Which share of Zr replaced by Zn gives Zr (hcp) a density of states near the Fermi level of 0.23 states/eV per atom, within 0.04 states/eV per atom? Runs with PBEsol in SIESTA are carried out until this is settled. The setup permits calculations at 0, 25, 50, 75 and 100 %, and no other values can be chosen.

At 75 %, the calculation yields 0.39 states/eV per atom. This lies above the target. A second run at 50 % is needed to establish the direction, and it gives 0.50 states/eV per atom. The value moved away from the target. The search therefore turns to 100 %, on the other side, which gives 0.21 states/eV per atom. This result lies within the tolerance of the target, and the search ends here. An interpolation between the runs places the exact value of 0.23 states/eV per atom at about 97.2 %.